Among 11 crystals that contain molybdenum, the one with a density of 8.80 g/cm³, within 0.30 g/cm³, is sought. The density is calculated for one candidate at a time, with PBEsol in the unnamed code. The table below gives the known mean atomic mass of every candidate.

| candidate | structure | mean atomic mass (u) |
|---|---|---|
| Nb3MoN4 | Pmm2 | 54 |
| CrMo2Si2N5 | R3m | 37 |
| TiNiWMo | F-43m | 97 |
| Ta4NbMo | C2/m | 152 |
| Ta2NbWMo2 | Cmm2 | 138 |
| Mo2Pb3O7 | I4/mmm | 77 |
| WMoN | I-4m2 | 98 |
| TaMo3N4 | P-6m2 | 66 |
| W5Mo4 | P-3m1 | 145 |
| IrRuWMo | Pmmm | 143 |
| Ru3MoSi2 | P4/mmm | 76 |

The choice is guided by earlier results for crystals that contain molybdenum. In these, a higher mean atomic mass mostly went with a higher density.

A first calculation is made for Mo2Pb3O7. It gives 9.43 g/cm³.

Too high a value is found. Next comes TaMo3N4, whose mean atomic mass is lower, at 66 u. The result is 10.87 g/cm³.

For TaMo3N4, the value moved the wrong way. The mean atomic mass is therefore not the only factor. The search goes on. Because the result is too high, we move to a lower mean atomic mass and choose CrMo2Si2N5 (37 u). Its result is 7.04 g/cm³.

By a linear estimate, a mean atomic mass of about 50 u is needed. The closest remaining candidate is Nb3MoN4 (54 u). The result is 8.70 g/cm³.

With this crystal, the search is complete after four runs.